## Finding the share of P replaced by As that gives LaZn2PC (P4mm) a chosen lattice parameter a

At which share of P replaced by As does the lattice parameter a of LaZn2PC (P4mm) come to 4.024 Å? The tolerance is 0.004 Å. To answer this, I ran MACE-MPA-0 calculations in MACE 0.3.16. The calculations can only be done at 0, 25, 50, 75 and 100 %.

The first calculation is at 50 %. The result is 4.043 Å.

This is too high. One result is not enough to tell which way to change the setting. I therefore tried 25 %, which gives 4.025 Å.

The result matches 4.024 Å within the tolerance. So the search stops after two runs.